Adjusting biaxial strain in the (001) plane to reach a target minimum optical phonon frequency for SiO2 (rutile)

This section describes a search for the biaxial strain in the (001) plane at which the calculated minimum optical phonon frequency of SiO2 (rutile) equals 217.4 cm⁻¹ within 0.7 cm⁻¹. All runs used PBE as implemented in VASP 6.6.1. Runs are available at -2.4, -1.2, 0, +1.2 and +2.4 % and at no other settings.

We began at 0 %, which yields 223.0 cm⁻¹. As the result lies above the target and one point alone does not show which way to proceed, we tried −1.2 % next, obtaining 219.1 cm⁻¹.

The previous step fell short of the target while moving the right way. The next setting, −2.4 %, gives 215.5 cm⁻¹. No available setting meets the tolerance. The target, 217.4 cm⁻¹, lies between the results for the neighbouring settings −2.4 % and −1.2 %, of which −1.2 % comes closer, at 219.1 cm⁻¹. Interpolating linearly between them places the target at approximately −1.8 %.

The following table gives every run mentioned above, in the sequence in which the runs were carried out.

```
strain (%)  min. optical phonon at Γ (cm⁻¹)
0                                     223.0
−1.2                                  219.1
−2.4                                  215.5
```